Which biaxial strain in the (001) plane brings the strain normal to the plane of GaIn3N4 (Pm) to 0.8 %? We accept results within 0.2 %. Each run is done with the chgnet package at the CHGNet 0.3.0+D3(BJ) level. Only the settings -1.5, -0.75, +0.75 and +1.5 % are available for runs.

At -1.5 %, the first calculation gives 1.9 %. The search stands at a value that is too high. It is known that a crystal that is stretched in a plane usually gets thinner across it. Following that, the next setting is +0.75 %. It gives -0.9 %. The last two runs suggest, by a straight line, a setting of about -0.62 %. The closest we can use is -0.75 %. It gives 0.9 %. The result falls within the tolerance. The search is done, with three runs in total.